At which biaxial strain in the (100) plane does the volume per atom of Si9GeC4 (Cm) reach 14.083 Å³, to within 0.020 Å³? Calculations with PET-MAD-S 1.6 in UPET can answer that. Not every setting is open to calculation. Runs can be carried out at 0, +0.5, +1 and +1.5 % only.

Starting at +1 %, the calculation gives 14.190 Å³. It is well established that stretching a crystal usually gives it more volume. Given that the current value is too high, +0.5 % is the natural next choice, and it yields 14.086 Å³. This lands close enough to the target of 14.083 Å³, and the search stops there.